### Searching crystals of three elements for a target Debye temperature

Which of 14 crystals of three elements has a Debye temperature of 391.8 K, within 9.0 K? The Debye temperature is calculated with PET-OMat-S in UPET 0.3.1, one candidate at a time. Each candidate comes with its mean atomic mass, which is already known:

```
candidate	mean atomic mass (u)
HfSn5N8 (I-4)	63.1
BeMoO4 (F-43m)	28.2
CoIrSi2 (P2_1)	76.8
TaNb3Mo2 (P-3m1)	108.6
MgTaPt2 (P4/mmm)	148.9
TiCrSb2 (P-3m1)	85.8
Si4Ge7Sn3 (R3m)	69.8
Hf3Nb5N8 (Pmm2)	69.5
TiCuMo (P4/nmm)	69.1
ZrNbIr2 (Amm2)	142.1
GaInAs2 (P3m1)	83.6
Si5Ge6Sn (Pmm2)	57.9
Sc2Al3Ni (P-3m1)	38.3
TaMoN2 (P-6)	76.2
```

Guide for the search: in earlier results for crystals of three elements, a higher mean atomic mass mostly came with a lower Debye temperature.

1. For the first candidate, TaNb3Mo2, the result is 225.1 K.
2. Below the target: the next choice is Si5Ge6Sn, with a lower mean atomic mass of 57.9 u, giving 388.2 K.

This crystal is the one sought, and the search ends.